**Determination of the biaxial strain in the (001) plane required for a target elastic constant C33 in B3AsN2 (I-4m2)**

The aim was to identify the biaxial strain in the (001) plane at which B3AsN2 (I-4m2) has an elastic constant C33 of 478.42 GPa, within 4.00 GPa. To this end, PBEsol calculations were carried out with Quantum ESPRESSO 7.5. No runs are possible at settings other than -1.6, -0.8, 0, +0.8 and +1.6 %.

At 0 %, a value of 520.28 GPa was obtained.

As the result exceeded the target and one run does not indicate the direction, a second calculation was performed at -1.6 %, yielding 563.93 GPa.

From a straight line through the two most recent points, the target is expected at about +1.53 %. The run at +1.6 %, the nearest available setting, yielded 479.28 GPa.

The deviation from the target of 478.42 GPa is smaller than the tolerance, and the search was stopped at this point.